Which of 12 crystals of three elements has a maximum zone-centre phonon frequency without LO shift of 89.3 cm⁻¹, to within 20.0 cm⁻¹? To answer this, the maximum zone-centre phonon frequency without LO shift is calculated with PBEsol in CP2K 2026.2 for one candidate at a time.

The table below gives the mean atomic mass of every candidate, which is known in advance.

```
candidate     structure  mean atomic mass (u)
SiGe2Sn           P-4m2                  73.0
LiGaS2            I-42d                  35.2
GeSnC6            P-42m                  32.9
SiGe3C2            P3m1                  45.0
ZrCu2Au         Heusler                 103.8
Sr3ZnO            Pm-3m                  68.8
InAlSb2             R3m                  96.3
Cd2AgSn           F-43m                 112.8
HfCdN2             P3m1                  79.7
Hf2As2S           P-3m1                 107.8
BaAlGe            P-6m2                  79.0
TiPdGe     half-Heusler                  75.6
```

The choice is guided by a trend in earlier results for crystals of three elements: those with a higher mean atomic mass mostly show a lower maximum zone-centre phonon frequency without LO shift.

1. For GeSnC6, the first candidate, the calculation yields 980.7 cm⁻¹.
2. Being too high, this value points to a crystal with a higher mean atomic mass. Cd2AgSn, with 112.8 u, is calculated next and gives 98.3 cm⁻¹.

This crystal thus satisfies the criterion, and the search ends here.